Calculations with PET-OMAD-S in UPET are used to find the strain along [001] under uniaxial stress that brings the transverse strain of GeO2 (rutile) to -0.488 %, within 0.050 %. Calculations can be done at -1.5, -0.75, +0.75 and +1.5 % and at no other setting.

The search begins at -0.75 %, with a result of 0.269 %.
It is known that a crystal that is stretched in one direction usually shrinks across it. With the current value too high, the search continues at +1.5 %, which yields -0.514 %.
With this value the target of -0.488 % is met, and no further run is needed.
An interpolation between runs puts the exact value of -0.488 % at about +1.425 %.